We determine the biaxial strain in the (100) plane at which the mean nearest-neighbour distance of Cd8Te6SeS (Pmm2) reaches 2.688 Å within 0.001 Å, using Stillinger-Weber calculations in LAMMPS 22 Jul 2025. The accessible settings are limited to -1, -0.5, 0, +0.5 and +1 %.

Initially, at 0 %, the value is 2.694 Å. At this stage the result is too high. It is known that stretching a crystal usually moves its atoms apart. The search therefore moves to -1 %, which yields 2.683 Å.

Linear estimation from the last two points suggests about -0.55 %, so -0.5 % is run next, yielding 2.689 Å. Agreement with the target of 2.688 Å is within the tolerance, which concludes the search after three runs.